The task: find the share of Si replaced by C at which Si (diamond) has a volume per atom of 17.0 Å³, give or take 0.7 Å³. Calculations with MACE-MPA-0, run in MACE, will answer it. For this question, the allowed settings are 0, 12.5, 50, 75 and 100 %. A run at any other setting is not possible.

Starting at 75 %, the result is 8.2 Å³. This value is below the target, and one point alone does not show the direction to move. A second run at 100 % gives 5.7 Å³.

This step went in the wrong direction. Turning around, we run at 50 % and get 10.6 Å³. The last step went the right way but not far enough, so we go further, to 12.5 %. This gives 17.3 Å³. This result is close enough to the target of 17.0 Å³, and the search stops here after four runs.